We search 15 crystals that contain lutetium for a band gap of 3.0 eV, within 0.1 eV, calculating one candidate after another with PBEsol in the unnamed code.

The mean atomic mass of each candidate is already known and listed here.

```
candidate           structure  mean atomic mass (u)
Lu2NbVO8                  I-4                 51.81
LuInTe2                I4/mcm                136.25
LuPd4P2              P4_2/mnm                 94.66
LaLuZr2O7                Imma                 55.30
LuNiSb           half-Heusler                118.47
LuTa4AgO12                P-1                 66.59
LaLuSe3                  Pnma                110.16
LuY2ScO6                   Cm                 49.37
LuNbO4                  P-4m2                 55.31
LuAlO3       cubic perovskite                 49.99
Lu3ZrN4                 Pm-3m                 84.02
LuGaO3                   C2/m                 58.54
LuGa4In3O12                R3                 49.52
LuFe2             cubic Laves                 95.55
LuScTa2O8                  Cm                 59.15
```

We can use what is known for crystals that contain lutetium. In earlier results, those with a higher mean atomic mass mostly had a smaller band gap, so that is how we pick.

First up is LuTa4AgO12, which gives 2.4 eV. That is too low, so the next pick has a lower mean atomic mass: LaLuZr2O7, at 55.30 u. It gives 3.0 eV. The search stops with this crystal, since it is the one we were looking for.